Ba2HfTiO6 (P4/mmm): locating a target volume per atom as a function of strain along [110] under uniaxial stress

A target volume per atom of 13.650 Å³ for Ba2HfTiO6 (P4/mmm), within 0.007 Å³, is approached by varying the strain along [110] under uniaxial stress, with each run computed using PET-MAD-S 1.6 in UPET. The search was confined to the discrete settings -1, -0.5, 0, +0.5 and +1 %.

The search is started at 0 %, where 13.687 Å³ is obtained.

Because stretching a crystal usually gives it more volume and the current value was too high, -0.5 % was chosen for the next run, giving 13.652 Å³. With this value, the target of 13.650 Å³ is reached within the tolerance after two runs, and the search was stopped.